## Adjustment of biaxial strain in the (11-20) plane to reach a prescribed minimum direct gap for Zn3BeS4 (P3m1)

At which biaxial strain in the (11-20) plane does the minimum direct gap of Zn3BeS4 (P3m1) come to 2.273 eV, within 0.020 eV? This is answered by PBEsol calculations carried out in VASP. The settings available for runs are limited to -2, -1, 0, +1 and +2 %.

A first run is made at +1 %, giving 2.435 eV. This is too high, and the direction is not yet known, so a second run is made at 0 %. It gives 2.574 eV. A linear estimate from the last two runs puts the target near +2.2 %. At +2 %, the closest setting available, 2.286 eV is obtained. This is within the tolerance, and the search ends.